# Selecting from crystals of space group Cm that contain oxygen by longitudinal speed of sound

The question here is which of 12 crystals of space group Cm that contain oxygen has a longitudinal speed of sound of 6.59 km/s, within 0.10 km/s. The longitudinal speed of sound is calculated for one candidate at a time with SevenNet-0 in SevenNet 0.13.0.

For each candidate, the volume per atom is known from previous calculations. The values are as follows.

```
candidate    volume per atom (Å³)
Sc2InBiO6                  13.093
Ga2SiGeO7                  11.512
Y2SiGeO7                   14.001
TaBi2SbO8                  14.160
Sc2SiGeO7                  12.336
Y3ScZrHfO10                15.431
La2SiGeO7                  15.610
MgCo3O4                    12.294
MgZnCd3O5                  15.006
HfTi2VO8                   12.891
Al2Ga2SiO8                 10.341
Zr2HfNbO8                  14.440
```

In earlier results for crystals of space group Cm that contain oxygen, crystals whose volume per atom is larger mostly have a longitudinal speed of sound that is lower, which serves as a guide for the selection.

The search starts with TaBi2SbO8, and the calculation gives 4.17 km/s. With the last result too low, Al2Ga2SiO8 is chosen next for its smaller volume per atom of 10.341 Å³. Its calculation gives 8.05 km/s. From the last two points, a linear estimate suggests a volume per atom of roughly 11.778 Å³. The candidate nearest to this is Ga2SiGeO7, with 11.512 Å³, and its result is 6.55 km/s. This crystal satisfies the target within the tolerance, which ends the search after three runs.